This section determines, by PBE+D3(BJ) calculations in VASP 6.6.1, the strain along [001] under uniaxial stress that brings the mean nearest-neighbour distance of Sn5O6 (P2_1/c) to 2.0975 Å with a tolerance of 0.0004 Å. The available runs are restricted to -2, -1, 0, +1 and +2 %.

A first calculation at 0 % returns 2.0926 Å. It is known that stretching a crystal usually moves its atoms apart. With the present value too low, the search therefore moves to +1 %, which returns 2.0953 Å. A straight line through the last two runs reaches the target at about +1.8 %. The nearest available setting is +2 %, which gives 2.0977 Å. This falls within tolerance, so the search is complete after three runs.